I ask which of 8 crystals that contain iron has a maximum atomic spin moment of 3.237 μB, within 0.030 μB, and calculate the maximum atomic spin moment for one candidate at a time with LAK in VASP. Before these calculations I relaxed the crystal structures with a different method, PBE.

The following table collects the densities of states near the Fermi level of the candidates, taken from earlier calculations.

```
candidate	DOS within 0.2 eV of the Fermi level (states/eV per atom)
Fe2Ni3Pd2Ru (Pmm2)	0.481
FeCoPd2 (Pmm2)	0.602
FeSi (rock salt)	0.843
Fe2BiP (P-6m2)	0.723
Fe2RuBiO6 (R3)	0.468
MnFe3 (P4/mmm)	0.659
LuFeBiO (P4/nmm)	0.264
FeCoPd (I4mm)	0.570
```

Among crystals that contain iron, a higher density of states near the Fermi level has mostly gone with a smaller maximum atomic spin moment in earlier results. I let this guide which candidate to try.

1. For FeSi, the first candidate, the result is 2.683 μB.
2. To bring the value up I take FeCoPd2, whose density of states near the Fermi level of 0.602 states/eV per atom is lower. It yields 3.283 μB.
3. From the last two results, a straight line points to a density of states near the Fermi level of about 0.620 states/eV per atom. I take MnFe3, whose density of states near the Fermi level of 0.659 states/eV per atom is the closest remaining, and get 3.236 μB.

So this is the crystal the search was meant to find.